Zr (hcp): finding the pressure that gives the wanted elastic constant C33

At what pressure does the elastic constant C33 of Zr (hcp) come to 193.15 GPa within 1.00 GPa? I determined this with PBEsol calculations in Quantum ESPRESSO 7.5. The available runs cover 0, 1.5, 3 and 4.5 GPa and nothing in between.

My first calculation is at 0 GPa. It gives 172.75 GPa.

My first run used a setting at one end of the available range, and the value came out too low. That left only the settings on one side. I ran 1.5 GPa next, and it gave 179.72 GPa.

From a straight line through the last two runs I expect the target near 4.4 GPa, so I go to 4.5 GPa, the closest available. The result is 192.88 GPa.

That is close enough, so no further runs were needed.